Find which of 10 crystals that contain yttrium has a formation energy within 0.100 eV/atom of -0.507 eV/atom. Each candidate is calculated in turn, using PBE in VASP. For reference, earlier calculations provide the mean nearest-neighbour distance of every candidate:

\begin{tabular}{lrr}
\hline
candidate & structure & mean nearest-neighbour distance (Å) \\
\hline
Y4NbBi2SbO14 & C2/m & 2.1242 \\
YTl3 & Cu3Au type & 3.3794 \\
YNbZnPd & Pm & 2.7663 \\
YAl3O6 & Pm & 1.8592 \\
Y4MgScRu2 & R-3m & 3.0620 \\
YBi2ClO4 & P4/mmm & 2.4142 \\
YScAlIn2N5 & Imm2 & 2.2311 \\
YSc2N3 & P2/m & 2.3020 \\
YAgAs2 & P4/nmm & 2.8421 \\
YNbZnCo & Amm2 & 2.6152 \\
\hline
\end{tabular}

We are guided by earlier results for crystals that contain yttrium: where the mean nearest-neighbour distance is larger, the formation energy is mostly higher as well.

We begin with YSc2N3, which gives -1.793 eV/atom. Since the value falls short of the target, we choose a larger mean nearest-neighbour distance: YAgAs2 (2.8421 Å), which gives -0.759 eV/atom. A linear estimate from the last two results gives a mean nearest-neighbour distance of roughly 2.9737 Å. The closest remaining candidate is Y4MgScRu2, at 3.0620 Å, which gives -0.091 eV/atom. Conclusion: the search, which took three runs, did not turn up a suitable crystal. By the guiding rule and the values obtained, the mean nearest-neighbour distance ought to lie between 2.8421 Å and 3.0620 Å. No untried candidate is in that range. The result nearest to it came from YAgAs2, at -0.759 eV/atom.